The target is a Debye temperature of 572.9 K for Li2S (antifluorite), with a tolerance of 2.0 K. The setting varied is the biaxial strain in the (110) plane. Each run uses PBEsol in Quantum ESPRESSO. Calculations are available only at -1.5, 0, +1.5 and +3 %.

A first calculation at -1.5 % yields 602.9 K. A value that is too high came from the first run. That run used a setting at the end of the range. The remaining candidates all lie on one side. 0 % comes next. The result is 594.2 K. The straight line through the last two points gives +3.7 %. The nearest possible setting is +3 %. There the value is 572.2 K. The result matches the target of 572.9 K within the tolerance. No further run is needed.